The search concerned FeHS2 (Cmcm): at which pressure would its lattice parameter c be 4.3587 Å, within 0.0100 Å? It was carried out with CHGNet 0.3.0 in the chgnet package. No settings other than 0, 3, 6 and 9 GPa could be used for the runs.

Starting at 0 GPa, the calculation gave 4.5992 Å. Because pressure usually shortens the lattice parameters, and the value up to this point was too high, 3 GPa was taken as the next setting. It yielded 4.5366 Å. A straight line through the last two runs reached the target at about 11.5 GPa. The nearest available setting was 9 GPa, which gave 4.3191 Å. With the target between the values at 3 GPa and 9 GPa, the search continued at 6 GPa, in between, where it gave 4.3522 Å. Since the value was within the tolerance, the search concluded, having required four runs in all.